Using PBE in VASP, we calculated the formation energy of one candidate at a time, looking among 10 crystals that contain tungsten for a value of -1.914 eV/atom within 0.040 eV/atom. Each candidate's mean nearest-neighbour distance had been calculated earlier. The values were as follows.

```
candidate          mean nearest-neighbour distance (Å)
NbW4 (C2/m)                                      2.751
Co6WMo (P4/mmm)                                  2.536
TiW4 (R-3m)                                      2.731
TiW7 (P-4m2)                                     2.608
PdWSi (Pnma)                                     2.447
Nb2W2C3 (I4/mmm)                                 2.144
Nb3Co12W (P4/mmm)                                2.537
ZrHfW2S8 (C2/m)                                  2.461
HfTi3WC5 (R3m)                                   2.190
WMo3O8 (Cmmm)                                    1.990
```

Earlier data on crystals that contain tungsten showed a larger mean nearest-neighbour distance mostly paired with a higher formation energy. The next candidate was chosen with this in mind. The search started with HfTi3WC5. Its formation energy was -0.730 eV/atom. Being too high, the result led to the choice of WMo3O8, a crystal with a smaller mean nearest-neighbour distance of 1.990 Å, which yielded -1.916 eV/atom. This crystal met the target within the tolerance, and the search ended after two runs.